# CoCu2Ag (P4/mmm): lattice parameter c as controlled by pressure

The question addressed here is what pressure gives CoCu2Ag (P4/mmm) a lattice parameter c of 7.386 Å, to within 0.005 Å. Each step is a calculation with EAM, carried out in LAMMPS 22 Jul 2025. The available settings are limited to 0, 2.5, 5 and 7.5 GPa.

Starting at 0 GPa, the value obtained is 7.402 Å.

The value so far is too high. Since pressure usually shortens the lattice parameters, the next run used 5 GPa, which gave 7.348 Å.

A straight line through the last two runs reaches the target at about 1.5 GPa. The nearest available setting is 2.5 GPa, which gives 7.376 Å.

Between the neighbouring settings 0 GPa and 2.5 GPa the result passes through 7.386 Å, but no available setting lands within the tolerance. The best is 2.5 GPa, which gave 7.376 Å. By linear interpolation the target would be reached at about 1.5 GPa.